### Crystals that contain phosphorus screened by effective hole mass

Here we search 12 crystals that contain phosphorus for an effective hole mass of 0.99 mₑ. The tolerance is 0.04 mₑ. We calculate one candidate after the other with PBE in VASP. Here is the minimum direct gap of each candidate, as found in earlier calculations.

```
candidate    structure  minimum direct gap (eV)
Ga2InP3             R3                    0.802
Cd2P2O7           C2/m                    3.351
Al2Ga3P5         I-4m2                    1.569
InP               R-3m                    0.437
Ga4As3P           P3m1                    0.424
GePSe3          P2_1/c                    1.455
AlGaBP3           Imm2                    0.837
Cs5SrCaP3        I-4m2                    0.308
Ga4In4As3P5         P1                    0.296
In8AsP7             Cm                    0.298
Ba3MgP2O        P4/mmm                    0.693
Al2B2AsP3         Amm2                    0.418
```

We can lean on earlier results for crystals that contain phosphorus. In those, crystals with a larger minimum direct gap mostly had a larger effective hole mass. The choice follows this trend.

The first candidate is Ga4As3P. Its effective hole mass comes out as 0.09 mₑ.

The result is too low. We move to a larger minimum direct gap and take GePSe3 (1.455 eV). It gives 1.02 mₑ.

So the search ends here, after two runs. This is the crystal we wanted.